Minimum direct gap of MgTa2O6 (P4_2/mnm) as a function of pressure

This section determines the pressure for which the minimum direct gap of MgTa2O6 (P4_2/mnm) is 4.917 eV within 0.010 eV. All runs use HSE06@PBE in GPAW. Before the calculations, the structures were relaxed using PBEsol. Runs are available at 0, 4, 8, 12 and 16 GPa and at no intermediate or further settings.

A first run at 0 GPa results in 4.809 eV. The first run used a setting at one end of the available range, and the result was too low. Only settings on one side are therefore left, and 8 GPa was run next. It gave 4.960 eV.

A straight line through the last two runs reaches the target at about 5.7 GPa. The nearest available setting is 4 GPa, which gives 4.890 eV. Since 4 GPa and 8 GPa are neighbours and their results bracket 4.917 eV without either falling within the tolerance, no setting satisfies the search. The nearest result, 4.890 eV, belongs to 4 GPa. By linear interpolation the target would be reached at about 5.5 GPa.